Using SIESTA 5.4.2 at the PBE+D3(BJ) level, I search 10 crystals of space group R3 that contain oxygen for a lattice parameter a of 5.204 Å, with a tolerance of 0.020 Å, calculating one candidate at a time. The following table lists the mean atomic mass of all candidates, which is known beforehand.

| candidate | mean atomic mass (u) |
|---|---|
| Mg2GeSnO6 | 34 |
| MgZnGe2O6 | 33 |
| GaIn3O6 | 51 |
| Ga3InO6 | 42 |
| ZnCdSiGeO6 | 37 |
| AlIn3O6 | 47 |
| Cd2SiGeO6 | 42 |
| MgZnSiGeO6 | 29 |
| Al2GaInO6 | 33 |
| Mg2SiGeO6 | 25 |

Earlier results for crystals of space group R3 that contain oxygen show that those with a higher mean atomic mass mostly have a larger lattice parameter a. I use this trend to guide the choice of the next candidate. Mg2SiGeO6 is calculated first and gives 4.908 Å. With the result below the target, I move to ZnCdSiGeO6, whose mean atomic mass of 37 u is higher. The calculation gives 5.009 Å. The value lies below the target, so I select AlIn3O6, with a higher mean atomic mass of 47 u. I find 5.408 Å. The value lies above the target, so I select Ga3InO6, with a lower mean atomic mass of 42 u. I find 5.203 Å. I therefore take this crystal as the one I was looking for, since its result meets the target within the tolerance. In total I made four runs.